## NbRh3 (Cu3Au type): finding the biaxial strain in the (110) plane that gives the wanted density

Here we look for a biaxial strain in the (110) plane that brings the density of NbRh3 (Cu3Au type) to 12.296 g/cm³. The tolerance is 0.050 g/cm³. The runs use HSE12 in the unnamed plane-wave code. The calculations can be done at -3, -1.5, 0, +1.5 and +3 %. No other settings are available.

First run: at 0 %, we get 11.793 g/cm³. The last value was too low. Since stretching a crystal usually lowers its density, the right move is toward -1.5 %. The result there is 12.039 g/cm³. A straight line through the last two runs reaches the target at about -3.1 %. The nearest available setting is -3 %. It gives 12.270 g/cm³. This is close enough to the target of 12.296 g/cm³, and we stop after three runs.